The strain along [010] under uniaxial stress is sought at which the density of NiPtSiGe (P2_1/m) comes to 10.39 g/cm³ (tolerance 0.01 g/cm³). Method: AM05 in SIESTA 5.4.2. The available settings are -1.5, 0, +1.5 and +3 %, and no others.

The run at 0 % comes out at 10.46 g/cm³.

So far the value is too high, and stretching a crystal usually lowers its density. This points to +3 %, giving 10.40 g/cm³.

This lies within the tolerance. Done after two runs.